The aim is to identify, among 10 crystals of space group C2 that contain oxygen, one with a formation energy of -3.01 eV/atom within 0.08 eV/atom. The candidates are calculated one after the other with PBE in the unnamed plane-wave code.

Earlier calculations provide the volume per atom for every candidate. These values are collected in the following table.

```
candidate,volume per atom (Å³)
AlInHgSe2O2,23.8
Ge3Se2O4,20.5
Sn3Se2O4,25.8
Si2GeO6,13.6
Si2GeSnO8,16.3
ScGaSi2O7,11.2
ZrHf2Ti4SnO16,11.0
Si3Se2O4,18.2
ScInGe2O7,13.2
YSc2AlSi4O14,11.7
```

In earlier results for crystals of space group C2 that contain oxygen, the formation energy mostly rises with the volume per atom, a larger volume per atom going with a higher formation energy. This trend guides the selection.

The first candidate is ScInGe2O7, for which a formation energy of -2.05 eV/atom is obtained.

Since the value exceeds the target, a candidate with a smaller volume per atom is chosen, namely ScGaSi2O7 (11.2 Å³). The calculation yields -2.71 eV/atom.

To lower the result, a crystal with a smaller volume per atom is required, and ZrHf2Ti4SnO16, with 11.0 Å³, is selected. It gives -2.96 eV/atom.

This crystal is therefore the one that was sought, and the search ends.